## Which of the crystals of space group I4_1/amd has the desired bulk modulus?

Which of the 12 crystals of space group I4_1/amd has a bulk modulus within 5 GPa of 57 GPa? I calculated the candidates in turn with PBEsol, using GPAW 26.7.0.

The mean nearest-neighbour distance of each candidate is known from earlier calculations and is listed below.

| candidate | mean nearest-neighbour distance (Å) |
|---|---|
| InPO4 | 1.67 |
| SrSi2 | 2.60 |
| ZrO2 | 2.06 |
| HfO2 | 2.06 |
| LuNbO4 | 1.89 |
| BSbO4 | 1.58 |
| Si2Ge | 2.38 |
| Si2Sn | 2.46 |
| Sn | 3.01 |
| SnO2 | 2.06 |
| Si | 2.48 |
| TiO2 | 1.93 |

For crystals of space group I4_1/amd, previous results indicate that the mean nearest-neighbour distance and the bulk modulus tend to move in opposite directions: where the mean nearest-neighbour distance is larger, the bulk modulus is mostly lower. This informs the order of candidates.

The calculation for BSbO4, the first candidate, gives 224 GPa.

Since the result is above the target, I chose a crystal with a larger mean nearest-neighbour distance, namely SrSi2 (2.60 Å), which gave 60 GPa.

The result agrees with 57 GPa, which identifies this crystal as the one sought.